Which of 11 films with (100) faces has a work function of 4.765 eV, within 0.050 eV? Each candidate is calculated in turn. The calculations use r2SCAN in VASP.

Earlier calculations supply the mean nearest-neighbour distance. The table gives it for every candidate.

\begin{tabular}{lrrr}
\hline
candidate & crystal structure & film & mean nearest-neighbour distance (Å) \\
\hline
LaPd2Ge2(100) & I4/mmm & 4.3 Å & 2.559 \\
PtIrGe2(100) & Pmn2\_1 & 5.5 Å & 2.443 \\
Cu2Pt(100) & I4/mmm & 6.9 Å & 2.477 \\
Cd3Os4Si3(100) & C2/m & 7.0 Å & 2.515 \\
NbAsP(100) & C2/m & 7.9 Å & 2.416 \\
HfTiSi3Ge(100) & C2 & 4.3 Å & 2.476 \\
PdPtAs4(100) & P-1 & 12.6 Å & 2.422 \\
Si4SnC(100) & Imm2 & 5.4 Å & 2.129 \\
NiPdSi2(100) & P2\_1 & 4.5 Å & 2.380 \\
SiC(100) & Pmma & 4.5 Å & 1.742 \\
RuRe3(100) & Imm2 & 4.1 Å & 2.500 \\
\hline
\end{tabular}

Earlier results for films with (100) faces show a trend. Those with a larger mean nearest-neighbour distance mostly have a smaller work function. This guides the choice. The rule applies only to films with (100) faces.

LaPd2Ge2(100) is calculated first. Its work function is 4.006 eV.

The value falls short. A smaller mean nearest-neighbour distance should help. NiPdSi2(100) has 2.380 Å and gives 4.791 eV.

The match is found. The search ends here, after two runs.